The search covers 11 crystals that contain indium, with a target minimum direct gap of 1.9 eV and a tolerance of 0.1 eV. The minimum direct gap of one candidate at a time is calculated with LDA in FLEUR. All structures were relaxed with PBEsol before these calculations.

Each candidate is listed below with its mean atomic mass, which is already known.

```
candidate,structure,mean atomic mass (u)
YSc2In2N5,R3m,47.8
AlIn2AsP2,P3m1,65.6
Sc6InN7,R-3m,34.5
In2O3,R-3c,55.5
ScGaInN3,Cm,45.3
Sc2AlInN4,R3m,36.0
Al5InP6,P3m1,36.3
InAgW2O8,P2,59.9
AlInAsP,Pmm2,61.9
InF3,R-3c,43.0
AlGaInP3,P3m1,50.7
```

Among crystals that contain indium, those with a higher mean atomic mass have mostly had a smaller minimum direct gap in earlier results, and the search uses this as a guide. First, ScGaInN3 is calculated. Its minimum direct gap is 1.4 eV. The value lies below the target, so Al5InP6, whose mean atomic mass is lower at 36.3 u, is calculated next. It gives 1.9 eV. This lies inside the tolerance, which identifies this crystal as the one sought.